### Search over biaxial strain in the (10-10) plane for a target minimum direct gap in MgCd2S3 (P6_3mc)

The question is at which biaxial strain in the (10-10) plane the minimum direct gap of MgCd2S3 (P6_3mc) reaches 1.236 eV, within 0.008 eV. Calculations with LDA in CP2K answer it. Runs are available only at -1, 0, +1 and +2 %.

At 0 %, the first run gives 1.401 eV. This lies above the target. A single run cannot show the trend, so the next run is at +1 %. The result is 1.319 eV. A straight line through the last two results meets the target near +2.0 %. The run at +2 % gives 1.236 eV. This is within the tolerance of the target, so the search stops.